The strain along [010] under uniaxial stress at which the volume per atom of RbC8 (Fddd) equals 13.07 Å³, to within 0.02 Å³, is found by calculations in UPET with PET-OMAD-S. Runs can be carried out at -1.2, 0, +1.2 and +2.4 % and at no other setting.

First run: 0 %, result 13.20 Å³. The last result is too high, and stretching a crystal usually gives it more volume. Accordingly, -1.2 % is tried next. It yields 13.07 Å³. The tolerance is met, so no further run is needed.